# Matching a wanted substitution energy among bismuth-doped crystals

Among 9 bismuth-doped crystals, we seek one whose substitution energy is 1.3 eV, within 0.2 eV. Calculations with PBEsol in VASP check the candidates one at a time.

Earlier calculations supply one number per candidate: its change in volume per atom. The table gives these numbers.

```
candidate,crystal structure,defect,change in volume (%)
Mg3Zn2O5,I4/mmm,"Bi-doped, cell of 50 atoms",4.82
SnGeSiC,P3m1,"Bi-doped, cell of 36 atoms",1.45
Te2Se,C2,"Bi-doped, cell of 24 atoms",2.35
K2CdSe2O6,R-3m,"Bi-doped, cell of 44 atoms",2.40
SnSiO4,P-42_1m,"Bi-doped, cell of 24 atoms",3.33
TaSiC2,P6_3mc,"Bi-doped, cell of 32 atoms",3.95
ZnCu2SiSe4,I-4,"Bi-doped, cell of 32 atoms",3.46
Hf2Ti5N7,C2/m,"Bi-doped, cell of 28 atoms",4.82
Mg3Ag2Te4,P-43m,"Bi-doped, cell of 36 atoms",0.14
```

Earlier results give a useful hint, at least for bismuth-doped crystals. The changes in volume per atom and substitution energies mostly move together. So a candidate with a larger change in volume per atom likely has a higher substitution energy.

The search begins with Bi-doped K2CdSe2O6. The calculation gives 2.2 eV.

Too high. Bi-doped SnGeSiC has a smaller change in volume per atom, namely 1.45 %, so it comes next. It gives 1.4 eV.

This is the crystal the search was looking for.